We search among 14 crystals that contain selenium for one with a band gap of 0.849 eV within 0.050 eV, computing one candidate at a time with r2SCAN in GPAW 26.7.0. The crystal structures stem from an earlier relaxation with r2SCAN+D3(BJ). For each candidate we already know the mean atomic mass, given below:

```
candidate      structure  mean atomic mass (u)
ZnSe            wurtzite                    72
GaTlTeSe             R3m                   120
Mo2SeS3               Cm                    61
Ga2TeSe              R3m                    87
NbW3SeS7            P3m1                    79
GaIn3Te2SeS         P3m1                    98
TaMoTe2Se2          P3m1                   115
ZrSn3Se8           P-3m1                    90
HfTiTeSe2S          P3m1                    91
MoSeS                 Pm                    69
Al7GaTe3Se3S2         Pm                    59
GeSn3Se8           P-3m1                    88
RuSe2           P6_3/mmc                    86
ReSnSe2S2           P3m1                    88
```

Among crystals that contain selenium, a higher mean atomic mass has mostly gone together with a smaller band gap in earlier results, and the search makes use of this.

The search opens with GaIn3Te2SeS. Its band gap is 0.494 eV.

To raise the result, we pick GeSn3Se8, whose mean atomic mass is lower at 88 u. The calculation gives 0.541 eV.

The result lies below the target. We move to a lower mean atomic mass and choose NbW3SeS7 (79 u), which yields 0.000 eV.

The result for NbW3SeS7 moves away from the target, against the rule of thumb. The mean atomic mass is not all that counts. We continue the search. To raise the result, we pick Al7GaTe3Se3S2, whose mean atomic mass is lower at 59 u. The calculation gives 1.355 eV.

A straight line through the two latest results points to a mean atomic mass near 66 u. Of the candidates left, MoSeS (69 u) fits best. It gives 0.828 eV.

The result lies within the tolerance. We take this crystal as the answer and end the search.